Progress report: searching crystals of space group P4/mmm for a given effective hole mass

I have 8 crystals of space group P4/mmm to choose from, and I want one with an effective hole mass of 0.658 mₑ within 0.010 mₑ. I compute the effective hole mass for one candidate at a time, with GLLB-SC in GPAW 26.7.0. For the structures I used geometries previously relaxed with PBEsol. Before choosing, I collected the band gap of each candidate from earlier calculations, as shown in the following table.

| candidate | band gap (eV) |
|---|---|
| Ba2TeS | 3.3 |
| Sr2HfSnO6 | 5.2 |
| Ba2ZrPbO6 | 1.5 |
| ZrPbSeO2 | 1.9 |
| Mg6ZnCdO8 | 3.1 |
| Ca6AsPN2 | 2.3 |
| Ca6SbPN2 | 1.9 |
| ScAlN2 | 2.3 |

Among crystals of space group P4/mmm, earlier results show that a larger band gap mostly goes with a larger effective hole mass. I let this guide which candidate to try.

Starting with ZrPbSeO2, I get 0.194 mₑ for the effective hole mass. The value is below the target. I therefore chose Mg6ZnCdO8, with its larger band gap of 3.1 eV, and got 0.660 mₑ. I therefore ended the search here, since this is the crystal I set out to find.